**Tuning the density of La2CoPdSi4 (Amm2) by pressure**

Using MACE with MACE-MPA-0, I looked for the pressure at which the density of La2CoPdSi4 (Amm2) came to 6.206 g/cm³, allowing a deviation of 0.050 g/cm³. I was limited to runs at 0, 4, 8 and 16 GPa, so no intermediate settings were tried.

I started at 0 GPa, which gave 6.114 g/cm³. With the result too low, I used the fact that pressure raises the density to pick the side of the next step. 4 GPa gave 6.361 g/cm³. I stopped once it was clear that no setting would work. 0 GPa and 4 GPa are neighbours, and their results enclosed 6.206 g/cm³, but neither came within the tolerance. A straight line through the two results crosses the target at about 1.5 GPa. The closest actual result was 6.114 g/cm³, for 0 GPa.